Target: an isotopically pure lattice thermal conductivity at 300 K of 171.2 W/(m K) for BeTe (zinc blende), within 4.0 W/(m K). The biaxial strain in the (110) plane is varied in PBEsol runs with GPAW. The only available settings are 0, +1.2, +2.4 and +3.6 %.

Starting at +3.6 % gives 84.3 W/(m K). The opening run took the outermost setting and fell short of the target. This leaves a single direction open. Moving to +1.2 % gives 153.2 W/(m K).

The last step moved toward the target but fell short, so the next run is at 0 %, further on. It gives 172.7 W/(m K). That is close enough to the target of 171.2 W/(m K), and the search stops after three runs.